**Crystals that contain indium selected by their volume per atom**

Among 14 crystals that contain indium, we search for one whose volume per atom equals 12.0 Å³ to within 0.6 Å³. Each candidate is calculated in turn with r2SCAN in the unnamed code. The known mean atomic mass of each candidate is shown below.

| candidate | mean atomic mass (u) |
|---|---|
| Ga3In2N5 (C2) | 51 |
| AlInBSb3 (Cm) | 86 |
| AlIn2SbN4 (I-4) | 54 |
| Al2GaInP4 (P-4m2) | 45 |
| La2Al2InSb (Imm2) | 95 |
| AlGaIn2As4 (Cm) | 78 |
| Al2InB3Sb6 (Cm) | 78 |
| InWO4 (Cmmm) | 60 |
| Al2GaInN4 (P-42m) | 37 |
| TiInN2 (P4/mmm) | 48 |
| In4CuAu (P4/mmm) | 120 |
| GaInCdSe4 (I-4) | 88 |
| Ti2In5 (P4/mbm) | 96 |
| Li2In (Cmcm) | 43 |

The choice of candidates is guided by earlier results for crystals that contain indium, in which a higher mean atomic mass usually came with a larger volume per atom.

We begin with Ti2In5, for which the calculation gives 21.5 Å³.

Since the value is too high, we move to a crystal with a lower mean atomic mass, namely InWO4 at 60 u. Its result is 12.0 Å³.

That crystal meets the target within the tolerance, so the search concludes here, having taken two runs.